Screening crystals of space group Pmmn by volume per atom

Among 11 crystals of space group Pmmn, we look for one with a volume per atom of 13.355 Å³, to within 0.300 Å³. Candidates are calculated one after another with PBE in VASP. Known values of the mean atomic mass for the candidates are listed here.

| candidate | mean atomic mass (u) |
|---|---|
| TbCr2As2 | 83 |
| ScInN2 | 47 |
| VPd4Si | 84 |
| Hf3V2Ga6 | 96 |
| CoNiIr2Ru4 | 113 |
| NbNi2Ge | 71 |
| ScGaN2 | 36 |
| CoSi | 44 |
| ScAlN2 | 25 |
| MgZnO2 | 30 |
| DyHo3Mn4P4 | 83 |

Earlier results hold a useful trend for crystals of space group Pmmn. Their volumes per atom mostly rise with their mean atomic masses, so a higher mean atomic mass points to a larger volume per atom, and this guides the choice.

For the first candidate, VPd4Si, the result is 14.689 Å³. Above the target: the next choice is NbNi2Ge, with a lower mean atomic mass of 71 u, giving 13.610 Å³. The match is within the tolerance, so the search over crystals is complete.